# Searching crystals of space group Pmn2_1 for a wanted minimum direct gap

The task was to find a crystal with a minimum direct gap of 2.28 eV, within 0.07 eV, among 9 crystals of space group Pmn2_1. Calculations used r2SCAN+rVV10 in VASP 6.6.1, one crystal after another. Each candidate had a volume per atom from previous calculations. These values are listed below.

| candidate | volume per atom (Å³) |
|---|---|
| AlHO2 | 6.96 |
| GeSnTe2 | 30.29 |
| GeSnSe2 | 25.32 |
| GeSnS2 | 22.62 |
| PbO | 18.70 |
| Ga2SbAs | 25.43 |
| GeSnO2 | 17.53 |
| CdSnO2 | 15.45 |
| Al2AsP | 21.52 |

The choice followed earlier results for crystals of space group Pmn2_1. In these, the minimum direct gap was mostly smaller where the volume per atom was larger.

The search began with Al2AsP, which gave 1.67 eV. Below the target. A crystal with a smaller volume per atom was needed. We took PbO (18.70 Å³), which gave 2.25 eV. That was within the tolerance, so this crystal was the one sought. No more crystals were tried.